Goal: which of 11 crystals that contain fluorine has an effective hole mass of 0.324 mₑ, within 0.080 mₑ? Effective hole mass calculated one candidate at a time, with PBEsol in GPAW. Earlier calculations give the minimum direct gap of each candidate. They are listed below.

```
candidate         structure  minimum direct gap (eV)
Sn2IF3                 Cmcm                      2.4
Rb2CdPbF6            P4/mmm                      3.3
Ca3NF3                Pm-3m                      2.2
CsKH2F4                I422                      6.5
K2SnPbF6             P4/mmm                      1.9
BaF2                   Pnma                      7.0
Mg2ScSe3F             P-6m2                      1.5
SrF2                   Pnma                      7.2
CsF               rock salt                      5.6
Cs2InBiF6             Fm-3m                      1.8
KSnF3      cubic perovskite                      1.4
```

Among crystals that contain fluorine, earlier results link a larger minimum direct gap to a larger effective hole mass in most cases. The choice follows this. Began with Sn2IF3, which gives 0.563 mₑ. Too high. Next comes Cs2InBiF6, whose minimum direct gap is smaller at 1.8 eV. Its result is 0.301 mₑ. So this crystal meets the target of 0.324 mₑ. Search finished after two runs.